Finding the pressure that gives W3MoSe8 (Pmm2) a target band gap

At which pressure does the band gap of W3MoSe8 (Pmm2) come to 1.135 eV, within 0.020 eV? Calculations with GLLB-SC in GPAW answer the question. The calculations start from structures already relaxed with PBE+D3(BJ). Runs exist only at the following settings: 0, 1.5, 3 and 6 GPa.

At 3 GPa, the first calculation yields 1.040 eV. Since the value is too low and one run gives no direction, the next run goes to 1.5 GPa. It returns 1.143 eV. This lies within the tolerance, so the search stops. Interpolated between the runs, exactly 1.135 eV corresponds to about 1.62 GPa.